Calculations with MACE-MPA-0+D3(BJ) in MACE are made for one candidate after another, to find which of 12 crystals of four elements has a mean nearest-neighbour distance of 1.985 Å within 0.040 Å.

Known values of the mean atomic mass for the candidates are as follows.

```
candidate   structure  mean atomic mass (u)
Ba2HfTiO6        Pmm2                  59.7
ZrSiGe2O8        P3m1                  32.7
Al4TeSeS2        P3m1                  47.3
AlGaIn3Sb5        R3m                 105.0
Al4Te2SeS        P3m1                  59.3
HfSnPb2O6        I4mm                  80.8
Zr2SiGeO8         R3m                  34.3
LaYI2O2          Imma                  85.6
Si2GeSnO8          Pm                  31.3
YSc4InN6         C2/m                  39.0
SrHfAl2O6        Imm2                  41.6
Zr5HfN6O3          Cm                  51.1
```

Within crystals of four elements, earlier data show that crystals with a higher mean atomic mass mostly also have a larger mean nearest-neighbour distance. This is used to direct the search.

The first candidate is Zr5HfN6O3, whose mean nearest-neighbour distance comes out as 2.135 Å. As the value is above the target, SrHfAl2O6 is tried next, having a lower mean atomic mass (41.6 u). It yields 1.958 Å. The crystal therefore meets the requirement, and the search stops after two runs.